### Fe2Ni4PdPt (Pmmm): the biaxial strain in the (001) plane at which a target volume per atom is reached

This page records a search for the biaxial strain in the (001) plane that gives Fe2Ni4PdPt (Pmmm) a volume per atom of 11.965 Å³, within 0.010 Å³. All runs were made with EAM in LAMMPS. Runs can be performed at the following settings only: -2, -1, 0, +1 and +2 %.

A first run at 0 % gives 11.905 Å³. Because stretching a crystal usually gives it more volume, a value that is too low indicates on which side the next setting should lie. The setting +1 % was taken and yielded 11.967 Å³.

This result is accepted, as it falls within the tolerance of the target. The search required two runs. About +0.97 % is obtained by interpolation as the setting for exactly 11.965 Å³.